Worked solution: a target formation energy among crystals that contain zirconium

Here I look among 14 crystals that contain zirconium for one with a formation energy of −0.725 eV/atom within 0.080 eV/atom, calculating each candidate in turn with r2SCAN in VASP 6.6.1. From earlier calculations, the candidates have the following mean nearest-neighbour distances.

```
candidate,structure,mean nearest-neighbour distance (Å)
ZrHf4N5,I4/mmm,2.2512
Zr2TeS3,C2,2.4691
Zr3O,P6_322,2.2736
CaZrIn2O6,R32,2.0701
Zr3TiCo4Sb4,P-43m,2.5916
ZrTaN,P4/nmm,2.2189
Zr2Cu3Ag,P3m1,2.6999
ZrHfB2,P4/mmm,2.4329
Zr2N2O,I4/mmm,2.0430
Cs2ZrPCl,P-6m2,3.0817
ZrSiSe,P4/nmm,2.6968
Mg2ZrHfO6,Fm-3m,2.1924
Zr2AgC,P6_3/mmc,2.4897
ZrCuSiAs,P4/nmm,2.5877
```

I choose using a trend from earlier results for crystals that contain zirconium: where the mean nearest-neighbour distance is larger, the formation energy is mostly higher as well.

For CaZrIn2O6, my first candidate, I obtain −2.492 eV/atom.

The result is below the target. Next I try Zr3TiCo4Sb4, whose mean nearest-neighbour distance is larger (2.5916 Å), and obtain −0.749 eV/atom.

This crystal meets the requirement, and the search ends.